Searching crystals of space group R3m that contain nitrogen for a target elastic constant C11

Here 14 crystals of space group R3m that contain nitrogen are searched for an elastic constant C11 of 110 GPa, within 20 GPa, with one candidate at a time calculated by PET-OMAD-S in UPET 0.3.1. Listed below is the formation energy of each candidate, taken from earlier calculations.

| candidate | formation energy (eV/atom) |
|---|---|
| CaZrPN | -1.38 |
| LiCSN | -0.34 |
| Sc2AlIn2N5 | -0.98 |
| Ga2In5As6N | -0.10 |
| Ti3Nb2CN4 | -1.47 |
| YSc2GaN4 | -1.51 |
| TiMoN2 | -0.91 |
| AlIn4As3N2 | 0.06 |
| InBAsN | -0.13 |
| Ga5AsP2N2 | -0.20 |
| GaInAsN | 0.16 |
| CaTiPN | -1.23 |
| Ga4In3N7 | -0.28 |
| TiRuCN | -0.53 |

Among crystals of space group R3m that contain nitrogen, a higher formation energy has mostly gone with a lower elastic constant C11 in earlier results, and this guides the search. The search starts with CaTiPN, which gives 176 GPa. Next, because the value is too high, comes Sc2AlIn2N5, whose formation energy of -0.98 eV/atom is higher. Its result is 370 GPa. For Sc2AlIn2N5, the result moved away from the target, against the rule of thumb, so the formation energy is evidently not all that counts. The search goes on. With the result above the target, AlIn4As3N2 is chosen for its higher formation energy of 0.06 eV/atom. It gives 49 GPa. By a linear estimate from the last two results, the target corresponds to a formation energy of about -0.14 eV/atom. The closest remaining candidate, InBAsN at -0.13 eV/atom, gives 211 GPa. Taking a straight line through the last two results, a formation energy of about -0.01 eV/atom should meet the target. This makes Ga2In5As6N, at -0.10 eV/atom, the next choice, and it gives 99 GPa. The crystal thus meets the target within the tolerance, and the search ended.